**The maximum atomic spin moment of crystals of space group I4/mmm and the search for a prescribed value**

A maximum atomic spin moment of 0.7 μB, within 0.1 μB, is to be found among 11 crystals of space group I4/mmm. Calculations with PBEsol in SIESTA are carried out for one candidate at a time. The structures used here had previously been relaxed with r2SCAN. The table below lists the density of states near the Fermi level of the candidates, as obtained in earlier calculations.

```
candidate	DOS within 0.2 eV of the Fermi level (states/eV per atom)
Fe2PdPt5	1.1
Ba2Fe2H2Se2O	0.3
Fe2NiPt5	1.0
La2NiO4	0.2
MnCo5Pd2	1.1
Y2NiO4	0.2
Sc2NiO4	0.2
In2FeF4	0.7
Ga2NiO4	0.3
In2NiO4	0.2
MnCo5Pt2	1.2
```

The selection makes use of the observation, from earlier results for crystals of space group I4/mmm, that a higher density of states near the Fermi level is mostly accompanied by a larger maximum atomic spin moment.

The search begins with Ba2Fe2H2Se2O, and its maximum atomic spin moment is found to be 3.5 μB. To lower the result, a crystal with a lower density of states near the Fermi level is required, and La2NiO4, with 0.2 states/eV per atom, is selected. It gives 0.7 μB. With this, the crystal that was sought has been found.